Using LDA in VASP, we search 14 crystals that contain silicon for one with an effective electron mass of 0.47 mₑ, allowing a deviation of 0.01 mₑ. Candidates are calculated one at a time.

We start from the band gap of each candidate, which earlier calculations have already provided:

```
candidate	structure	band gap (eV)
ZnSiN2	Pna2_1	3.7
SiGeN2O	Cc	4.0
SiGe	R-3m	0.3
ZrHfSiGeO8	P-1	1.4
Mg6SiTe2C	Fm-3m	0.7
HfSiO4	I-4m2	4.0
SiSn3C4	P-43m	1.7
MgZnSi2O6	R3	4.8
SiO2	rutile	5.7
ZnGa2SiO6	I4/m	1.0
Mg2SiGeN4	P2_1	3.6
Hf2SiSnO8	Immm	2.1
ZnSiN2	P3m1	0.9
HfSiC2	P3m1	1.1
```

In earlier results for crystals that contain silicon, the band gap and the effective electron mass mostly rise together, so a larger band gap points to a larger effective electron mass. This guides the choice.

The search starts with Mg6SiTe2C, which gives 0.31 mₑ.

The value lies below the target. We therefore choose a crystal with a larger band gap, namely ZrHfSiGeO8 (1.4 eV), which gives 0.44 mₑ.

Drawing a straight line through the previous two points, the target should be near a band gap of 1.6 eV. The nearest remaining candidate is SiSn3C4, at 1.7 eV, which gives 0.47 mₑ.

This crystal is the one we were looking for, so the search ends after three runs.